**MgGeP2 (I-42d): the share of P replaced by As for a given mean nearest-neighbour distance**

At which share of P replaced by As does the mean nearest-neighbour distance of MgGeP2 (I-42d) reach 2.406 Å, within 0.005 Å? Calculations with PBE in GPAW 26.7.0 answer this. Runs are possible only at 0, 25, 50, 75 and 100 %.

A first calculation at 25 % yields 2.420 Å. This is too high. One run does not show which way to go, so a second run follows at 50 %. It gives 2.444 Å. By a straight line through the last two results, the target lies at about 10 %. The nearest setting available is 0 %. There the result is 2.408 Å. This is within the tolerance of the target. The search ends with three runs in total.

The table lists each run described above, in order.

```
share replaced (%)  mean nearest-neighbour distance (Å)
25                                                2.420
50                                                2.444
0                                                 2.408
```